We search 10 crystals that contain silicon for a band gap of 3.628 eV. The tolerance is 0.100 eV. Candidates are calculated one after the other with r2SCAN in VASP 6.6.1. Before these calculations, all structures had been relaxed with PBEsol. Below, each candidate appears with its known mean atomic mass.

```
candidate     structure  mean atomic mass (u)
Mg2TiSiO6            R3                 22.06
Si5SnPbC5          P3m1                 43.87
Si2Sn          I4_1/amd                 58.29
SiPbC2            P-4m2                 64.83
ZrPtSi4            Amm2                 66.44
HfSi2Ge2SnN8         P1                 43.62
SiSn3             P-4m2                 96.05
SiGeSn2            Fmm2                 84.53
TiSi3O8           P-3m1                 21.68
Pd4SiGe3             Pm                 83.96
```

Earlier results for crystals that contain silicon show that a higher mean atomic mass mostly goes with a smaller band gap. This guides the choice.

First, Si2Sn: the band gap is 0.227 eV. Below the target, the search moves to a lower mean atomic mass and takes TiSi3O8 (21.68 u). This gives 3.634 eV. The tolerance is met. The search is complete after two runs.